### Finding the pressure at which ZnPbTe2 (R-3m) reaches a target lattice parameter c

Finding the pressure at which the lattice parameter c of ZnPbTe2 (R-3m) is 20.9253 Å, within 0.0200 Å, took several LDA calculations in SIESTA 5.4.2, which I describe below. The settings open to us are 0, 1, 2, 3 and 4 GPa, and no other values can be run.

The first setting was 2 GPa, with a result of 21.0033 Å. The value so far was too high, and since pressure usually shortens the lattice parameters, the next setting had to lie on the side that corrects this. I chose 3 GPa, which gave 20.9189 Å.

Since this lies within the tolerance, the search was complete after two runs. Interpolating between the runs, exactly 20.9253 Å would be reached at about 2.92 GPa.